Matching a required formation energy within a set of crystals that contain magnesium

Which of 10 crystals that contain magnesium has a formation energy of -1.22 eV/atom, within 0.05 eV/atom? Candidates were calculated one at a time using PBE+D3(BJ) in VASP.

The table below records the volume per atom of each candidate, as obtained in earlier calculations.

```
candidate   structure  volume per atom (Å³)
Mg4I7Br          P3m1                32.722
MgSn3O4          P4mm                17.171
Mg3CdO4         P-43m                12.935
MgZnBr4          C2/m                25.791
Mg2SbSe2     P6_3/mmc                24.071
MgZn2PbTe4      P-4m2                33.567
MgHgS2           P3m1                24.043
MgPbBr2Cl2         Cm                28.528
MgSn5O6          Pmm2                17.413
MgPbI2O2         Pmm2                23.866
```

Previous results for crystals that contain magnesium had shown that a larger volume per atom was mostly accompanied by a higher formation energy, and the next pick was based on this.

The first candidate was Mg2SbSe2, with a formation energy of -0.45 eV/atom.

Since the value exceeded the target, Mg3CdO4 was chosen for its smaller volume per atom of 12.935 Å³. The result was -2.27 eV/atom.

A straight line through the last two results put the target at a volume per atom of about 19.360 Å³. Of the remaining candidates, MgSn5O6 came nearest (17.413 Å³) and gave -1.51 eV/atom.

The value was below the target. MgPbI2O2 followed, with a larger volume per atom of 23.866 Å³, and yielded -1.25 eV/atom.

The result met the target of -1.22 eV/atom within the tolerance, so this was the crystal being sought.